The aim is to identify, among 10 crystals of three elements, one with a minimum direct gap of 5.436 eV within 0.100 eV, and to this end the candidates are calculated one at a time with TPSS in VASP. The geometries were not relaxed anew here, but taken from an earlier relaxation with PBEsol. The table below lists the candidates together with their mean atomic mass, which is already known.

| candidate | structure | mean atomic mass (u) |
|---|---|---|
| GaCuO2 | P6_3/mmc | 41 |
| NbInO4 | P2/c | 45 |
| ScAlO3 | R3 | 24 |
| ScAl3O6 | R3 | 22 |
| AlHO2 | Pnma | 15 |
| Ge2SnO6 | C222 | 40 |
| HfTi3O8 | C2/m | 38 |
| Mg5Cd3S8 | Cmm2 | 45 |
| Ga2B3P5 | Imm2 | 33 |
| Zn3CdS4 | P3m1 | 55 |

Previous results for crystals of three elements suggest an opposing trend: where the mean atomic mass is higher, the minimum direct gap is mostly smaller, and the search draws on this. The first crystal calculated is Mg5Cd3S8, which gives 2.553 eV. Since this is too low, a crystal with a lower mean atomic mass is taken next: ScAlO3, with a mean atomic mass of 24 u, which gives 4.715 eV. Drawing a straight line through the two most recent results places the target near a mean atomic mass of 17 u, so AlHO2, the closest of those left at 15 u, is calculated next and yields 6.169 eV. From a straight line through the last two results, the target should correspond to a mean atomic mass of roughly 20 u, and the nearest remaining candidate, ScAl3O6 with 22 u, gives 5.429 eV. This crystal is therefore the one that was sought, and the search ends here.